This workflow looks for the biaxial strain in its plane that brings the mean nearest-neighbour distance of GeSnSe2S2 (single layer) to 2.5350 Å, allowing a deviation of 0.0020 Å, and answers the question with PBEsol calculations in GPAW. Runs are possible only at the following settings: -2.4, -1.2, 0, +1.2 and +2.4 %.

The search begins at 0 %, where the calculation gives 2.5093 Å.

The latest result is too low. The next setting is taken from the side indicated by the fact that stretching a crystal usually moves its atoms apart, so the search proceeds to +2.4 %, where the value is 2.5343 Å. With this, the target of 2.5350 Å is met within the tolerance, and no further runs are needed.